This search covers 12 crystals of the CsCl type. The aim is a maximum zone-centre phonon frequency without LO shift of 176.0 cm⁻¹, within 6.0 cm⁻¹, calculated with SevenNet-0 in SevenNet, one crystal after another.

The mean atomic mass is already known for every candidate:

| candidate | mean atomic mass (u) |
|---|---|
| NbRu | 97.0 |
| AlNi | 42.8 |
| AlRh | 64.9 |
| TiMo | 71.9 |
| LiMg | 15.6 |
| BaCa | 88.7 |
| TiZn | 56.6 |
| YRh | 95.9 |
| NiPt | 126.9 |
| FeRh | 79.4 |
| GaIr | 131.0 |
| YZn | 77.1 |

Earlier results for crystals of the CsCl type show that those with a higher mean atomic mass mostly have a lower maximum zone-centre phonon frequency without LO shift. This guides the choice of candidates. We start with YRh and get 113.0 cm⁻¹. That is too low, so we move to a crystal with a lower mean atomic mass: AlRh, at 64.9 u. It gives 235.1 cm⁻¹. The linear estimate from the last two results points to a mean atomic mass near 79.9 u. The closest remaining candidate is FeRh, at 79.4 u. Result: 180.1 cm⁻¹. That matches 176.0 cm⁻¹, and the search ends with this crystal after three runs.